The minimum direct gap of PbF4 (I4/mmm) depends on the pressure. Which pressure gives 3.92 eV, within 0.01 eV? HSEsol calculations in VASP are used to find out. Before these calculations, all structures had been relaxed with PBE+D3(BJ). Runs are available only at 0, 2, 4 and 8 GPa.

Run 1 at 0 GPa gives 4.00 eV.
First run: extreme setting, value too high. Remaining settings lie on one side. Run at 2 GPa gives 3.92 eV.
This meets the target of 3.92 eV. No further runs.